Effect of pressure on the volume per atom of NiPt2IrSi2 (R-3m), with a target value in view

Using LDA in the unnamed code, I look for the pressure at which NiPt2IrSi2 (R-3m) reaches a volume per atom of 13.9 Å³, within 0.1 Å³. Available settings: 0, 2, 4 and 8 GPa. Calculations at other settings are not possible.

The first run, at 0 GPa, gives 14.5 Å³. The value so far is too high. Since pressure lowers the volume per atom, I moved to 4 GPa, which gives 14.2 Å³.

The linear estimate from the last two runs is about 8.0 GPa. I run the closest setting, 8 GPa, and get 13.9 Å³. This meets the target within the tolerance, which ends the search after three runs.